To find the crystal among 13 crystals that contain rubidium whose formation energy is −0.6066 eV/atom, within 0.0800 eV/atom, the candidates were calculated one by one with MACE at the MACE-MPA-0 level. The volume per atom of each candidate is already known from earlier calculations and is listed in the table below.

```
candidate,structure,volume per atom (Å³)
RbSn2P3O12,R-3,14.137
RbNbO3,Amm2,14.596
RbBiTe2,P6_3/mmc,39.995
Rb4PdPtC4,P-3m1,25.850
RbLaSi2O6,P4/mmm,10.526
RbLuSO,R3m,20.991
Rb4SiO4,P-1,20.899
Rb2InCuCl6,Fm-3m,26.986
RbPb2IO6,Fm-3m,17.350
CsRbAgAuCl6,F-43m,27.920
RbHfCu3Se4,P-43m,28.098
RbSn2Sb3O12,R-3,17.415
Rb2LaLuS4,C2/m,28.781
```

The choice of candidates was guided by earlier results for crystals that contain rubidium, which show that those with a larger volume per atom mostly have a higher formation energy as well. The first candidate is Rb4SiO4, whose formation energy comes out as −2.0648 eV/atom. Because the last result is too low, RbBiTe2 was taken next, as its volume per atom of 39.995 Å³ is larger, and the calculation gives −0.6512 eV/atom. That is within the tolerance, which identifies this crystal as the one being searched for.